The question is which of 8 films that contain germanium has an ionisation energy equal to 5.101 eV to within 0.100 eV. Candidates are calculated one after another with r2SCAN, using the unnamed plane-wave code.

Values of mean nearest-neighbour distance for all candidates are available from earlier calculations and are given in the table.

| candidate | crystal structure | film | mean nearest-neighbour distance (Å) |
|---|---|---|---|
| Si2GeC(11-20) | P3m1 | 8.5 Å | 1.9989 |
| SiGeO4(010) | Cmmm | 15.3 Å | 1.7936 |
| MgGeP2(010) | Pna2_1 | 16.3 Å | 2.3497 |
| Ge2BiSbTe5(010) | Cm | 12.1 Å | 2.7891 |
| BaLi2GeS4(100) | I-42m | 16.7 Å | 2.3998 |
| Ga2GeTe(110) | I-42d | 8.4 Å | 2.5015 |
| GeO2(001) | rutile | 8.7 Å | 1.8115 |
| ZnGeO3(10-11) | R-3 | 4.1 Å | 1.8809 |

In earlier results for films that contain germanium, crystals with a larger mean nearest-neighbour distance mostly had a lower ionisation energy, and this is used to direct the search. For Ge2BiSbTe5(010), the first crystal calculated, the ionisation energy comes out as 4.726 eV. Below target. Selecting a smaller mean nearest-neighbour distance: Ga2GeTe(110), mean nearest-neighbour distance 2.5015 Å, result 4.851 eV. Linear estimate: target at mean nearest-neighbour distance ≈ 1.9263 Å. Nearest remaining candidate: ZnGeO3(10-11), mean nearest-neighbour distance 1.8809 Å. Result: 6.760 eV. The two most recent results, on a straight line, reach the target at a mean nearest-neighbour distance of approximately 2.4202 Å. Calculated next: BaLi2GeS4(100) (2.3998 Å), with 6.359 eV. The search ends here without a candidate. According to the rule that guided it and the values computed so far, the wanted crystal would have a mean nearest-neighbour distance from 2.3998 Å to 2.5015 Å, and none of the candidates not yet computed lies in that interval. Of the crystals computed, Ga2GeTe(110) came closest, at 4.851 eV.